### Target shear modulus within a set of elemental crystals

The task is to find, among 9 elemental crystals, one with a shear modulus of 223 GPa within 7 GPa. The shear modulus is calculated with LDA in VASP 6.6.1, candidate by candidate.

The table lists the volume per atom of each candidate as obtained in earlier calculations.

| candidate | structure | volume per atom (Å³) |
|---|---|---|
| Sc | fcc | 22.360 |
| Al | hcp | 16.018 |
| Rh | fcc | 13.254 |
| Y | hcp | 29.868 |
| Se | P3_221 | 23.012 |
| Tc | fcc | 13.857 |
| Ru | hcp | 13.126 |
| Zr | P6/mmm | 21.627 |
| Pb | fcc | 29.197 |

The choice is guided by earlier results for elemental crystals: there, a larger volume per atom mostly means a lower shear modulus.

Run 1, Y: 26 GPa.

The value falls short, so we choose a smaller volume per atom. Rh, with 13.254 Å³, gives 186 GPa.

Too low. We move to a smaller volume per atom and take Ru (13.126 Å³), which gives 220 GPa.

With the target, 223 GPa, met, this is the crystal sought. The search ends after three runs.